Setting the band gap of ZrGePb2N4 (Cm) through the pressure

I looked for the pressure at which the band gap of ZrGePb2N4 (Cm) reaches 1.451 eV, within 0.010 eV, by calculating it with PBEsol in VASP. Only 0, 5, 10, 15 and 20 GPa can be used as settings.

At 15 GPa, the first calculation yields 1.484 eV. The value is too high. Since one run alone does not indicate the direction, I tried 10 GPa next and obtained 1.543 eV. A straight line through the last two runs reaches the target at about 17.8 GPa. The nearest available setting is 20 GPa, which gives 1.450 eV. That is close enough to the target of 1.451 eV, and no further runs were needed.